# Crystals of three elements: a search on minimum direct gap

There are 12 crystals of three elements to choose from. We want one whose minimum direct gap is 3.116 eV, to within 0.100 eV. The minimum direct gap is calculated for each candidate in turn, with GPAW 26.7.0 at the LDA level. For each candidate, the mean nearest-neighbour distance is known from earlier calculations. The table lists these values.

| candidate | structure | mean nearest-neighbour distance (Å) |
|---|---|---|
| IrSbSe | P2_13 | 2.54 |
| GaAl3N4 | I-42m | 1.89 |
| Ca2PI | R-3m | 2.92 |
| MgIBr | P3m1 | 2.74 |
| HfGeO4 | I-4m2 | 1.92 |
| SiGeO4 | Cmmm | 1.80 |
| BiAsO4 | I4_1/a | 1.83 |
| YNiBi | half-Heusler | 2.73 |
| ZrHf3O8 | P-43m | 2.07 |
| ScPdSb | half-Heusler | 2.70 |
| SnSeS | P2/m | 2.61 |
| SrCd2As2 | P-3m1 | 2.76 |

For crystals of three elements, earlier results link mean nearest-neighbour distance and minimum direct gap. As the mean nearest-neighbour distance rises, the minimum direct gap usually falls. The choice follows that link.

The first candidate is SrCd2As2. Its minimum direct gap comes out as 0.197 eV.

Since the value is too low, we look for a smaller mean nearest-neighbour distance. SiGeO4 has 1.80 Å. It gives 3.206 eV.

This crystal matches the target within the tolerance. The search is done.